Calculations with PET-OMAD-S in UPET, done for one candidate at a time, are used to find which of 14 crystals that contain sulfur has a volume per atom of 19.44 Å³, within 0.40 Å³. For each candidate, the table gives the known mean atomic mass.

| candidate | structure | mean atomic mass (u) |
|---|---|---|
| GeS | Pnma | 52 |
| BeCd3Se2S2 | P3m1 | 71 |
| Zn3CuS4 | P-43m | 48 |
| TiS | NiAs type | 40 |
| Pb2TeS | C2/m | 144 |
| TiSn3Te2Se2S4 | C2/m | 79 |
| Be3CdSe3S | R3m | 51 |
| AuBiS2 | P-6m2 | 118 |
| TaNbTl2S5O | Pmmm | 86 |
| Na3CaYS4 | P-43m | 36 |
| Ba2SO | P3m1 | 81 |
| Sc2BiSbS4 | C2 | 69 |
| La2TeS | P4/mmm | 109 |
| Cd2SeS | R-3m | 84 |

For crystals that contain sulfur, earlier results point to a trend: a higher mean atomic mass mostly comes with a larger volume per atom. The choice of candidates follows it.

1. A first calculation, for Pb2TeS, yields a volume per atom of 29.50 Å³.
2. This is too high, so a crystal with a lower mean atomic mass comes next: Cd2SeS, whose mean atomic mass is 84 u. It gives 21.03 Å³.
3. A straight line through the last two results puts the target at a mean atomic mass of about 73 u. Of the candidates left, BeCd3Se2S2 comes nearest (71 u), and it gives 23.56 Å³.
4. For BeCd3Se2S2, the value moved the wrong way despite the mean atomic mass, which shows that the mean atomic mass does not decide everything. The search continues from here. For Zn3CuS4, chosen for its lower mean atomic mass of 48 u after a result that was too high, the calculation gives 18.63 Å³.
5. From a linear estimate through the last two results, the target lies near a mean atomic mass of 52 u. The closest remaining candidate is GeS, at 52 u, which gives 19.67 Å³.

This is the crystal that was looked for, and the search ends here.